## Choosing the biaxial strain in the (0001) plane to tune the density of states near the Fermi level of CoCu5Sn6 (R-3)

Using GPAW and PBE, we sought the biaxial strain in the (0001) plane at which the density of states near the Fermi level of CoCu5Sn6 (R-3) comes to 0.46 states/eV per atom, with a tolerance of 0.01 states/eV per atom. Runs are available only at -3, -1.5, 0, +1.5 and +3 %.

At +1.5 %, the starting value is 0.49 states/eV per atom. This exceeds the target, but a single run cannot show the direction. At +3 %, the second run yields 0.52 states/eV per atom.

A linear estimate from the last two runs puts the target at about 0.0 %, so we run the closest setting, 0 %, and get 0.46 states/eV per atom. The target, 0.46 states/eV per atom, is met within tolerance, and the search ends.